Our question: among 11 crystals of space group I-42d that contain nitrogen, which one has a minimum direct gap of 3.4 eV, to within 0.1 eV? Each candidate is calculated separately with r2SCAN in VASP. Before these calculations, the crystal structures had been relaxed with a different method, PBEsol. The table below gives the mean atomic mass of each candidate, which we know beforehand.

```
candidate	mean atomic mass (u)
Ge2SiN4	32.77
NaPN2	20.49
GaInN2	53.14
GaAlN2	31.18
CdCN2	38.11
YGaN2	46.66
MgCN2	16.08
ScInN2	46.95
MgSiN2	20.10
ZnCN2	26.35
CaCN2	20.03
```

For crystals of space group I-42d that contain nitrogen, earlier results suggest that a higher mean atomic mass usually goes with a smaller minimum direct gap. This helps us decide which candidate to try.

First up is NaPN2, for which we obtain 5.5 eV. We are above the target, so we go to CdCN2, whose mean atomic mass of 38.11 u is higher. This gives 3.2 eV. If the mean atomic mass and the result were linked by a straight line, the target would sit at about 36.58 u. We choose Ge2SiN4, whose mean atomic mass of 32.77 u is closest, and get 3.0 eV. Against our expectation, Ge2SiN4 gives a result further from the target. Clearly more than the mean atomic mass matters here, and we carry on. To bring the value up toward the target, we try ZnCN2, with a lower mean atomic mass of 26.35 u. The result is 4.3 eV. From a linear estimate through the last two points, the target lay near a mean atomic mass of 30.79 u. The nearest candidate left was GaAlN2, with 31.18 u. Its result was 3.4 eV. The search ends with GaAlN2, at 3.4 eV. That meets the target, and it needed five runs.